The elastic constant C12 of crystals that contain copper: locating a crystal with a wanted value

The task is to find which of 16 crystals that contain copper has an elastic constant C12 of 51.67 GPa, within 3.00 GPa. For this, the elastic constant C12 of one candidate after another is calculated with CHGNet 0.3.0, using the chgnet package.

Earlier calculations have provided the volume per atom of all candidates. They are collected in the following table.

| candidate | structure | volume per atom (Å³) |
|---|---|---|
| Co3CuPd4O8 | R-3m | 10.9 |
| CdCuO2 | P4/mmm | 11.8 |
| CuCl | wurtzite | 19.7 |
| ZnCu | CsCl type | 13.0 |
| InCuTe2 | I-42d | 31.2 |
| CaCuO2 | P4/mmm | 12.0 |
| MnCuSb | half-Heusler | 18.6 |
| LaHf2CuO6 | P4/mmm | 13.7 |
| LaZr2CuO6 | P4/mmm | 14.2 |
| CaCu5 | P6/mmm | 15.1 |
| MgCd2CuO4 | R3m | 14.5 |
| ZnCu2GeS4 | I-42m | 19.0 |
| MgCuO2 | P3m1 | 11.9 |
| Mg2Cu | antifluorite | 20.2 |
| FeCuSO | P3m1 | 15.2 |
| CoCu3Pd4O8 | R-3m | 11.4 |

Earlier results for crystals that contain copper show that those with a larger volume per atom mostly have a lower elastic constant C12. This is used to guide the choice of the next candidate. First, CaCuO2 is calculated, and a value of 124.78 GPa is found. A larger volume per atom should bring the value down, so Mg2Cu is chosen, with 20.2 Å³. Its result is 28.89 GPa. From the last two results, a straight line suggests a volume per atom of about 18.3 Å³. The candidate closest to this is MnCuSb, with 18.6 Å³, and a value of 87.53 GPa is found. A linear estimate from the last two results gives a volume per atom of about 19.6 Å³ for the target. Among those left, CuCl is nearest with 19.7 Å³. It gives 52.76 GPa. The crystal that was sought has thus been found.